### The volume per atom of TaNb3O8 (C2/m) as a function of strain along [100] under uniaxial stress: work so far

For TaNb3O8 (C2/m), the task is to tune the strain along [100] under uniaxial stress until the volume per atom is 11.93 Å³, within 0.01 Å³. Each setting is calculated with PBE in VASP 6.6.1. The calculations can be done at -2, -1, 0, +1 and +2 % and at no other settings.

At 0 %, the starting point, the result is 11.98 Å³. Our current value was too high. Physics helps here: stretching a crystal usually gives it more volume. That fixes the side of the next setting, -2 %, and the run there gave 11.93 Å³. That result falls inside the tolerance, and the search ends after two runs.